Target mean nearest-neighbour distance for SnPbB12 (P4/mmm): search over the pressure

We search for the pressure that brings the mean nearest-neighbour distance of SnPbB12 (P4/mmm) to 1.8581 Å ± 0.0030 Å. All runs use MACE-MPA-0 in MACE. Runs are possible only at 0, 3, 6 and 12 GPa.

At 0 GPa, the first run gives 1.8867 Å. The current result is too high. It is known that pressure usually brings the atoms closer together. This points to 3 GPa, which gives 1.8721 Å. A linear estimate from the last two runs puts the target near 5.9 GPa. We run at 6 GPa, the closest setting, and get 1.8580 Å. The target is met within the tolerance, and the search is complete.